## Dependence of the density of states near the Fermi level of MgZr2Hf (Pmm2) on pressure

For MgZr2Hf (Pmm2), the aim is a density of states near the Fermi level of 1.040 states/eV per atom within 0.005 states/eV per atom, reached by varying the pressure. The runs use PBEsol in GPAW 26.7.0. Calculations are available only at the settings 0, 2, 4, 6 and 8 GPa.

At 4 GPa, the initial run gives 1.082 states/eV per atom.

This value is too high, and a single run does not show which direction to take, so a second run is made at 0 GPa. It gives 1.129 states/eV per atom.

Following a straight line through the two latest results leads to about 7.6 GPa. The nearest setting, 8 GPa, produces 1.038 states/eV per atom.

This is within the tolerance, and the search ends after three runs.